Which strain along [110] under uniaxial stress gives ScPO4 (I4_1/amd) the transverse strain we want

The question is at which strain along [110] under uniaxial stress the transverse strain of ScPO4 (I4_1/amd) reaches -0.526 %, within 0.050 %. I answered it with PBEsol calculations in VASP 6.6.1. Any run would have to use one of -1.5, -0.75, +0.75 and +1.5 %.

At -0.75 %, the first result is 0.266 %. Right now the value is too high. Since a crystal that is stretched in one direction usually shrinks across it, I moved to +0.75 %. The value there is -0.256 %. A straight line through the last two runs reaches the target at about +1.53 %. The nearest available setting is +1.5 %, which gives -0.514 %. That is close enough to the target of -0.526 %, and I stopped there.